The task is to pick from 12 crystals of space group C2/m the one whose minimum direct gap is 3.1 eV, to within 0.2 eV. Each candidate in turn is calculated with HSE06, using VASP. The geometries come from an earlier relaxation with r2SCAN.

The table gives the known mean atomic mass of each candidate.

| candidate | mean atomic mass (u) |
|---|---|
| Y2Si2S7 | 42 |
| ZrPtSn2Se8 | 96 |
| Ge6Te2Se3S | 80 |
| NbCuO3 | 41 |
| NbCuS3 | 51 |
| NbCuSe3 | 79 |
| ZrSi3O8 | 25 |
| Sn2Te5 | 125 |
| YAl2GaN4 | 34 |
| In2Ge2O7 | 44 |
| Al2O3 | 20 |
| Hf3N4 | 84 |

Among crystals of space group C2/m, those with a higher mean atomic mass mostly have a smaller minimum direct gap, according to earlier results. The search follows this. Starting with ZrPtSn2Se8, we obtain 0.7 eV. That is too low. So we take a crystal with a lower mean atomic mass: NbCuS3, at 51 u. It gives 0.9 eV. This lies below the target. We move to a lower mean atomic mass and pick ZrSi3O8 (25 u). It gives 4.9 eV. The last two results, joined by a straight line, point to a mean atomic mass of about 37 u. Nearest among the remaining crystals is YAl2GaN4, with 34 u. Its result is 3.1 eV. The target was 3.1 eV, and this crystal meets it. We stop after four runs.